Which of 9 crystals that contain aluminium has a formation energy of −0.5494 eV/atom, within 0.1000 eV/atom? This is answered by calculating the formation energy of one candidate at a time, with PBE in Quantum ESPRESSO. The table below lists the volume per atom of each candidate, taken from earlier calculations.

```
candidate   structure  volume per atom (Å³)
Al4In2As5P         Cm                 24.85
Al3Ga3PN5        P3m1                 12.49
Sc3AlO6            Cm                 11.51
LaAlPb         I4_1md                 28.47
Y2AlCo2As        P4mm                 18.48
AlCoIrW          P4mm                 13.41
Zr2TiAl       Heusler                 19.97
Al2Cu          P4/mmm                 16.28
LuAl2GaO6          R3                 10.09
```

Among crystals that contain aluminium, earlier results suggest that a larger volume per atom mostly goes with a higher formation energy. The search uses this to choose the next candidate. The search starts with LuAl2GaO6, whose formation energy turns out to be −2.8113 eV/atom. The last result is too low, so a crystal with a larger volume per atom is next: Zr2TiAl, whose volume per atom is 19.97 Å³. It gives −0.1649 eV/atom. By a linear estimate from the last two results, the target corresponds to a volume per atom near 18.53 Å³. The closest remaining candidate is Y2AlCo2As (18.48 Å³), which yields −0.6150 eV/atom. Y2AlCo2As gives −0.6150 eV/atom, which meets the target of −0.5494 eV/atom. In all, three runs were made.